# The electronic permittivity of crystals that contain nitrogen: a screening for a target value

The search covers 11 crystals that contain nitrogen. The target is an electronic permittivity of 5.287 with a tolerance of 0.200, and each candidate is calculated singly with PBE in Quantum ESPRESSO 7.5. The crystal structures were relaxed beforehand with LDA.

The table below lists the minimum direct gap for each candidate. These values come from earlier calculations.

| candidate | structure | minimum direct gap (eV) |
|---|---|---|
| Zr2SN2 | P6_3/mmc | 1.642 |
| BN | wurtzite | 8.390 |
| Li3N | P6_3/mmc | 2.213 |
| YScAlN3 | P3m1 | 1.431 |
| GaN | wurtzite | 2.121 |
| ScAlN2 | P-6m2 | 1.961 |
| AlN | wurtzite | 4.326 |
| YScGaN3 | P3m1 | 1.757 |
| YScInN3 | P3m1 | 2.033 |
| ScInN2 | P3m1 | 1.577 |
| Al3InN4 | Pm-3m | 3.473 |

In crystals that contain nitrogen, the electronic permittivity and the minimum direct gap have mostly varied in opposite directions in earlier results. The search relies on this tendency when choosing candidates. First, GaN is examined. Its electronic permittivity is 5.637. The target lies below this value. The next crystal should have a larger minimum direct gap, and Li3N, at 2.213 eV, is chosen. Its result is 5.335. This is the crystal that was looked for. No further candidate needs to be examined.